Picking a crystal with a given minimum direct gap from crystals that contain aluminium

The question here is which of 13 crystals that contain aluminium has a minimum direct gap of 2.105 eV, within 0.200 eV. We calculate the minimum direct gap for one candidate at a time with r2SCAN in VASP 6.6.1.

Here is the volume per atom of each candidate, taken from earlier calculations.

| candidate | structure | volume per atom (Å³) |
|---|---|---|
| AlIn2As3 | Pm | 26.441 |
| GaAlP2 | I-42d | 20.378 |
| AlInAg2Te4 | I-4 | 32.338 |
| AlIn3O6 | R-3 | 11.712 |
| AlB2N3 | Cmc2_1 | 7.231 |
| AlSbAs2 | Pmn2_1 | 28.869 |
| Al2Ga5As4P3 | R3m | 21.698 |
| Al5GaN6 | Amm2 | 9.926 |
| AlGa2InAs4 | P-4m2 | 24.144 |
| Al3InO6 | R3 | 9.421 |
| AlWO4 | C2/m | 9.935 |
| Sc2AlInN4 | P-4m2 | 13.678 |
| KAlSiO4 | P6_3 | 14.412 |

For crystals that contain aluminium, earlier results suggest that the volume per atom and the minimum direct gap tend to move in opposite directions: a larger volume per atom mostly means a smaller minimum direct gap. That guides which candidate to try. First up is AlSbAs2, with a minimum direct gap of 1.233 eV. Too low, so the next candidate should have a smaller volume per atom. We take AlGa2InAs4 (24.144 Å³) and get 0.871 eV. AlGa2InAs4 does not follow the rule of thumb: its result moved away from the target. So the volume per atom is not everything, and we continue. To bring the value up, we choose a crystal with a smaller volume per atom, namely GaAlP2 (20.378 Å³). The result is 1.916 eV. This is close enough to the target of 2.105 eV, so the search ends with this crystal after three runs.